Dependence of the band gap of ZnCdTe2 (P3m1) on thickness of a film with (11-20) faces

For ZnCdTe2 (P3m1), the thickness of a film with (11-20) faces yielding a band gap of 1.630 eV to within 0.020 eV is sought. PBEsol calculations with the unnamed plane-wave code are used for this purpose. The search was confined to the discrete settings 6.6, 8.8, 11 and 13.3 Å.

A value of 1.822 eV results from the initial calculation at 8.8 Å. The result is too high. Since a single run does not indicate which direction to take, a further calculation at 13.3 Å is made, yielding 1.490 eV.

With the target enclosed by the results at 8.8 Å and 13.3 Å, the next calculation is made at 11 Å, between the two, and gives 1.619 eV. The tolerance is therefore satisfied, and the search was completed after three runs.

The following table gives all runs described above, in the sequence in which they were carried out.

| thickness (Å) | band gap (eV) |
|---|---|
| 8.8 | 1.822 |
| 13.3 | 1.490 |
| 11 | 1.619 |